**Searching crystals of space group P-6m2 for the desired maximum zone-centre phonon frequency without LO shift**

The aim here is to find which of 12 crystals of space group P-6m2 has a maximum zone-centre phonon frequency without LO shift of 254.7 cm⁻¹ within 20.0 cm⁻¹, calculating the maximum zone-centre phonon frequency without LO shift with PET-MAD-S 1.6 in UPET for one candidate at a time. Known from earlier work, the bulk modulus of each candidate appears in the table below.

```
candidate  bulk modulus (GPa)
Ti4InGeC2                 129
BaAlGe                     51
RuMoGe                    200
TiNb5N6                   236
Ti4ZnGeC2                 140
SrMgSi                     37
TiRuWC                    254
Nb4VC2N3                  251
Cr2CO                     289
LiY6Sc                     33
HfNbN2                    238
HfNb2VN4                  260
```

Among crystals of space group P-6m2, a higher bulk modulus has mostly gone along with a higher maximum zone-centre phonon frequency without LO shift in earlier results, which served as a guide in this search. Starting with SrMgSi, the calculation yields 334.7 cm⁻¹. To bring the value down, the search moves to a lower bulk modulus and takes LiY6Sc (33 GPa), which gives 254.9 cm⁻¹. This is the crystal the search was looking for, so no further candidates were examined.